The volume per atom of AgRu (Cmmm) as a function of pressure, with a search for a target value

Here I determine, with MACE-MPA-0 calculations in MACE 0.3.16, the pressure at which AgRu (Cmmm) has a volume per atom of 15.900 Å³ within 0.040 Å³. The available settings are 0, 3, 6 and 9 GPa, and I have no runs between them.

The first run, at 3 GPa, gives 15.613 Å³. So far the result is too low, and pressure lowers the volume per atom. I therefore tried 0 GPa next and got 15.913 Å³. That is close enough to the target of 15.900 Å³, and the search ends here. Between the runs, interpolation gives about 0.13 GPa for exactly 15.900 Å³.